Using VASP 6.6.1 at the rev-vdW-DF2 level, we calculate the formation energy of 17 crystals that contain tin one at a time until a value of −0.95 eV/atom, within 0.07 eV/atom, is found.

For each candidate, the mean atomic mass is available in advance and is shown below.

```
candidate           mean atomic mass (u)
Nb3Ni3Si2GeSn (Pm)                    70
MgSnO2 (Imma)                         44
TaSn2SbO6 (Amm2)                      64
Sn2SeS3 (Cm)                          69
Sn8TeSe7 (Cm)                        102
SnPbTeS (Pmn2_1)                     121
NbSn3Se3S5 (P3m1)                     71
Sn2NF (Pmn2_1)                        68
Sn6O (P-31m)                         104
SnPbTe3 (R3m)                        142
Sc6Sn3Te11Se (Cm)                    100
SnBi2Te4 (R-3m)                      150
TiSn2Te6 (C2/m)                      117
ZrSn3Te3Se5 (P3m1)                   102
Si4SnPbC4 (R3m)                       49
VSn2SbO6 (Amm2)                       51
ZrSn3S8 (Pm)                          59
```

Earlier results for crystals that contain tin indicate that those with a higher mean atomic mass mostly also have a higher formation energy, and this trend guides the choice of candidates.

We begin with SnBi2Te4, for which the formation energy is −0.25 eV/atom.

With the value too high, a lower mean atomic mass is sought, and Sn6O (104 u) is selected. It returns −0.19 eV/atom.

The result for Sn6O moved away from the target, contrary to the rule of thumb, indicating that the mean atomic mass alone does not determine the outcome. The search therefore continues. With the value too high, a lower mean atomic mass is sought, and TaSn2SbO6 (64 u) is selected. It returns −1.87 eV/atom.

As this falls short of the target, a crystal with a higher mean atomic mass is chosen next: Sn8TeSe7, with 102 u, which gives −0.44 eV/atom.

Joining the two most recent results with a straight line indicates a mean atomic mass of roughly 88 u. Sc6Sn3Te11Se, at 100 u, is the closest remaining choice and returns −0.95 eV/atom.

This crystal therefore meets the criterion of −0.95 eV/atom, and the search concludes after five runs.